### The effective electron mass of crystals of space group I4/mmm: looking for a match

One at a time, 9 crystals of space group I4/mmm are examined with PBEsol in Quantum ESPRESSO 7.5 to find a crystal whose effective electron mass comes to 0.23 mₑ, within 0.02 mₑ. Previous calculations have established the minimum direct gap of all the candidates, which are summarised in the table below.

```
candidate  minimum direct gap (eV)
Zr4HfO10                       3.4
Sr4Ti3O10                      2.2
CsAgO                          1.4
Mg4ZnO5                        3.6
Na2Li3F5                       6.9
Y2GaN3                         0.7
Zr2HfO6                        3.6
Ba3In2O6                       1.5
Ba3Zr2O7                       3.2
```

For crystals of space group I4/mmm, earlier work suggests a general tendency: where the minimum direct gap is larger, the effective electron mass is mostly larger as well. The search makes use of this.

1. Beginning with Zr2HfO6, the effective electron mass is found to be 0.84 mₑ.
2. Too high, then. Moving to a smaller minimum direct gap leads to Y2GaN3 (0.7 eV), for which the calculation returns 0.24 mₑ.

With this value close to 0.23 mₑ, the search has found its crystal after two runs.